Goal: a lattice parameter a of 2.931 Å for NbN (NiAs type), within 0.002 Å, by adjusting the pressure. All runs use PET-MAD-S 1.6 in UPET 0.3.1. Runs are possible at 0, 4, 8 and 12 GPa, and at no settings outside this list.

I start at 0 GPa, which gives 2.976 Å.

The value so far is too high. Since pressure usually shortens the lattice parameters, I moved to 4 GPa, which gave 2.959 Å.

Drawing a straight line through the last two points, I expect the target at about 10.6 GPa. The run at 12 GPa, the nearest setting, gives 2.930 Å.

The value is within the tolerance, which completes the search in three runs.